The density of Ti2CN (R-3m) depends on the biaxial strain in the (0001) plane. The setting at which it reaches 5.259 g/cm³, within 0.010 g/cm³, is located here by calculations with PBE in VASP. The available settings are restricted to -3, -2, -1 and 0 %, and no intermediate values can be computed.

The search begins at -1 %, where the value obtained is 5.184 g/cm³.

The next run uses -2 % and gives 5.259 g/cm³. This setting was chosen because the value so far was too low, and stretching a crystal usually lowers its density.

It agrees with the target of 5.259 g/cm³ within the tolerance, which concludes the search.